This memo covers a search through 8 crystals of space group P-6m2 that contain iodine for a density of states near the Fermi level of 0.355 states/eV per atom, with a tolerance of 0.020 states/eV per atom. I run r2SCAN calculations in GPAW on one candidate at a time. The crystal structures were relaxed beforehand with rev-vdW-DF2. Known values of the mean atomic mass for all candidates:

```json
[
  {"candidate": "WMoBi2I2", "mean atomic mass (u)": 159},
  {"candidate": "WAsI", "mean atomic mass (u)": 129},
  {"candidate": "WBiI", "mean atomic mass (u)": 173},
  {"candidate": "Ga2SbI", "mean atomic mass (u)": 97},
  {"candidate": "ScInBiI", "mean atomic mass (u)": 124},
  {"candidate": "WMoP2I2", "mean atomic mass (u)": 99},
  {"candidate": "Al2PI", "mean atomic mass (u)": 53},
  {"candidate": "ScInAsI", "mean atomic mass (u)": 90}
]
```

Among crystals of space group P-6m2 that contain iodine, a higher mean atomic mass has mostly gone with a higher density of states near the Fermi level in earlier results, so I chose the next candidate on that basis. For WMoP2I2, the first candidate, I get 0.629 states/eV per atom. The value lies above the target, which points to a lower mean atomic mass. The next candidate is Al2PI, with 53 u, and it yields 0.356 states/eV per atom. The result meets the target value 0.355 states/eV per atom, so this is the crystal I was looking for.